We want the biaxial strain in the (0001) plane at which MgZn2Cd3Te6 (P3m1) has a strain normal to the plane of -0.67 %, within 0.10 %. To find it, runs are made with PBEsol in VASP 6.6.1. Calculations can be run only at the following settings: -2, -1, +1 and +2 %.

Starting at +2 %, we obtain -1.41 %. The value so far is too low. Since a crystal that is stretched in a plane usually gets thinner across it, the next setting to try is -1 %, which gives 0.69 %. The last two points, joined by a straight line, reach the target at about +0.9 %. The closest available setting, +1 %, gives -0.71 %. The result falls within the tolerance, so no further runs are needed. In all, three runs were made.